A screen of crystals of three elements for a desired formation energy

The aim is to identify, among 11 crystals of three elements, one with a formation energy of -0.96 eV/atom within 0.09 eV/atom, and to this end the candidates are calculated one at a time with r2SCAN in the unnamed code.

The table below gives the mean nearest-neighbour distance of the candidates, taken from earlier calculations.

| candidate | structure | mean nearest-neighbour distance (Å) |
|---|---|---|
| TiAlCu | P3m1 | 2.666 |
| Na5BrCl4 | I4/mmm | 2.795 |
| HfSi5N8 | R-3m | 1.840 |
| GaAlAs2 | P4/mmm | 2.646 |
| Ti2Al3C4 | P6_3/mmc | 2.039 |
| ScCN | C2/m | 1.629 |
| ZrSi2O6 | C222 | 1.652 |
| InAu3O2 | Cmme | 2.080 |
| Na3PO4 | Pnma | 1.801 |
| In3CoNi2 | Cmmm | 2.583 |
| GaNi4Ge3 | Im-3m | 2.526 |

For crystals of three elements, earlier results indicate that a larger mean nearest-neighbour distance mostly comes with a higher formation energy. This relation is used to direct the search.

The search begins with InAu3O2, whose formation energy comes out as -0.13 eV/atom. Since this is too high, a crystal with a smaller mean nearest-neighbour distance is taken next: Na3PO4, with a mean nearest-neighbour distance of 1.801 Å, which gives -2.35 eV/atom. A straight line through the last two results puts the target at a mean nearest-neighbour distance of about 1.976 Å. Among the remaining candidates, Ti2Al3C4 comes nearest, with 2.039 Å, and it gives -0.57 eV/atom. With the value too high, the next choice is HfSi5N8, which has a smaller mean nearest-neighbour distance of 1.840 Å and gives -1.02 eV/atom. The search therefore ends with this crystal, which matches the target of -0.96 eV/atom after four runs.